Transverse speed of sound across crystals that contain magnesium: finding a match to the target

Among 11 crystals that contain magnesium, I looked for one with a transverse speed of sound of 5.137 km/s (within 0.100 km/s), calculating the candidates one after another with LDA in SIESTA 5.4.2.

Each candidate comes with a known mean atomic mass, listed here.

```json
[
  {"candidate": "MgZn2SeS2", "structure": "I-4m2", "mean atomic mass (u)": 49.7},
  {"candidate": "MgZnAsI", "structure": "P3m1", "mean atomic mass (u)": 72.9},
  {"candidate": "Mg4SiGe", "structure": "P4/mmm", "mean atomic mass (u)": 33.0},
  {"candidate": "MgPbSeS", "structure": "R3m", "mean atomic mass (u)": 85.6},
  {"candidate": "MgHgS2", "structure": "R3m", "mean atomic mass (u)": 72.3},
  {"candidate": "Mg2ZnCdO4", "structure": "P4/mmm", "mean atomic mass (u)": 36.3},
  {"candidate": "MgO", "structure": "rock salt", "mean atomic mass (u)": 20.2},
  {"candidate": "Mg2AsBr", "structure": "R3m", "mean atomic mass (u)": 50.9},
  {"candidate": "Mg3ZnO4", "structure": "P4/mmm", "mean atomic mass (u)": 25.3},
  {"candidate": "MgCdGe2As4", "structure": "I-4", "mean atomic mass (u)": 72.7},
  {"candidate": "Mg3CdTe3Se", "structure": "Pmm2", "mean atomic mass (u)": 80.9}
]
```

The choice of candidates is guided by earlier results for crystals that contain magnesium, in which a higher mean atomic mass has mostly gone together with a lower transverse speed of sound.

The first candidate is MgZn2SeS2, and its transverse speed of sound comes out at 2.460 km/s.

That is too low, so the next candidate should have a mean atomic mass that is lower: MgO, with 20.2 u. It gives 6.120 km/s.

From a straight line through the last two points, the target should lie at a mean atomic mass of around 28.1 u. Mg3ZnO4, at 25.3 u, is the closest of those left and gives 5.197 km/s.

This crystal fits the requirement, so no further candidates need to be checked.